## Thickness of a film with (100) faces needed for a given ionisation energy in GaInP2 (Pmn2_1)

Target: an ionisation energy of 5.48 eV ± 0.01 eV for GaInP2 (Pmn2_1). Setting varied: thickness of a film with (100) faces. Method: PBEsol, run in GPAW 26.7.0. Only the settings 4, 6, 8 and 10 Å are available for runs.

The search starts at 8 Å, which gives 5.29 eV.

This is too low, and one run does not show which way to go. A second run at 6 Å gives 5.35 eV.

Not far enough yet. At 4 Å, further in the same direction, the result is 5.48 eV.

This matches the target of 5.48 eV within the tolerance, so the search ends after three runs.